# Si2GeC3 (P6_3mc): setting the volume per atom by biaxial strain in the (11-20) plane

This brief seeks the biaxial strain in the (11-20) plane that brings the volume per atom of Si2GeC3 (P6_3mc) to 10.78 Å³ within 0.02 Å³, using PBE in SIESTA. Runs can be performed only at -2.4, -1.6, -0.8 and 0 %.

A first run at 0 % yields 11.21 Å³. With the result too high and given that stretching a crystal usually gives it more volume, the search moves to -0.8 %: 11.06 Å³. The straight line through the two most recent runs meets the target at about -2.29 %. At -2.4 %, the nearest setting, the result is 10.78 Å³. This is within the tolerance, so the search ends.